At which pressure does the density of Sr2MgTeO6 (P4/mmm) reach 5.525 g/cm³, within 0.010 g/cm³? Calculations with r2SCAN in the unnamed plane-wave code answer this. The runs are limited to 0, 2, 4 and 6 GPa.

The search begins with a run at 0 GPa, which gives 5.429 g/cm³.

The current value is too low. The next setting follows from physics, because pressure raises the density. We choose 2 GPa. It yields 5.523 g/cm³.

The tolerance is met, so the search ends. It took two runs in total.